**SiGe3 (P6_3mc): thickness of a hydrogen-capped film with (10-10) faces required for a specified ionisation energy**

Target: an ionisation energy of 4.839 eV for SiGe3 (P6_3mc), within 0.030 eV. Setting varied: thickness of a hydrogen-capped film with (10-10) faces. Each run is calculated with PBEsol in VASP 6.6.1. The workflow accepts 3.4, 6.9, 10.3 and 13.7 Å as settings and no others.

At 10.3 Å, the first run yields 4.383 eV. Too low, but a single run cannot show which way to move. The second run, at 3.4 Å, yields 4.856 eV. The result matches the target 4.839 eV within the tolerance, so no further runs are needed.